Question: which biaxial strain in the (010) plane gives Zr3HfO8 (Pmm2) a density of 6.83 g/cm³, within 0.01 g/cm³? It is answered by runs with PBE in VASP. The setting must be one of 0, +1, +2 and +3 %, as no other runs are possible.

To begin, +1 % is tried, giving 6.91 g/cm³. Here the value is too high. It is known that stretching a crystal usually lowers its density, so +3 % is chosen next. The run gives 6.75 g/cm³.

From the last two runs, a linear estimate gives about +2.0 %. Of the settings available, +2 % is nearest: 6.83 g/cm³. That result is close enough to the target of 6.83 g/cm³, and the search stops after three runs.